At what pressure does the Young's modulus of W (bcc) reach 437.4 GPa, within 2.0 GPa? We answer this with calculations using PBEsol in VASP. Only the following settings are available for runs: 0, 2, 4 and 8 GPa.

The run at 0 GPa comes first and gives 406.6 GPa. An initial calculation at the limit of the range gave a value below the target. Only settings in one direction are therefore left, and 2 GPa follows with 414.7 GPa. If the value changes linearly, the target lies at about 7.6 GPa. So we take 8 GPa, the nearest setting, and find 438.4 GPa. We have reached the target of 437.4 GPa within the tolerance, which ends the search.

It helps to see all the runs together. The table gives them in the order in which they were done.

```
pressure (GPa)  Young's modulus (GPa)
0                               406.6
2                               414.7
8                               438.4
```